For ScGa3In2N6 (Cm), the density should come to 5.1 g/cm³, within 0.1 g/cm³, and the task is to find the share of Ga replaced by Al that does this. Calculations are made with PBE in VASP. The calculations can be set up at 0, 33.3, 66.7 and 100 %, and at no other settings.

I start at 0 %, which gives 5.8 g/cm³.

The starting point was the extreme setting, and the value it produced was too high. Because no setting lies further out, the remaining candidates are all on one side. Running 33.3 % gives 5.4 g/cm³.

A linear estimate from the last two points puts the target near 58 %. I run at 66.7 %, the closest setting, and get 5.1 g/cm³.

This meets the target of 5.1 g/cm³ within the tolerance, which ends the search.

For reference, here are all of these runs in the order they were carried out.

```
share replaced (%)	density (g/cm³)
0	5.8
33.3	5.4
66.7	5.1
```